## Finding the share of Ta replaced by V at which TaNbC2 (C2/m) reaches a given lattice parameter a

Consider TaNbC2 (C2/m). Calculations with PBE in CP2K 2026.2 are used to find the share of Ta replaced by V at which its lattice parameter a equals 13.6012 Å, to within 0.0300 Å. In this exercise the calculations can be carried out only at the settings 0, 33.3, 66.7 and 100 %, so the answer must be chosen from among these values.

Our first run is made at 66.7 %, and it gives 13.5381 Å. We are below the target and do not yet know the direction to move in, so we calculate at 0 % as well and get 13.7933 Å.

With the target bracketed by the runs at 0 % and 66.7 %, we take 33.3 % as the next setting and find 13.7020 Å. The target of 13.6012 Å falls between the results for 33.3 % and 66.7 %, two neighbouring settings, and neither of these results lies within the tolerance. The nearer is 66.7 %, at 13.5381 Å. If the result changed linearly between the two settings, the target would be reached at about 54 %.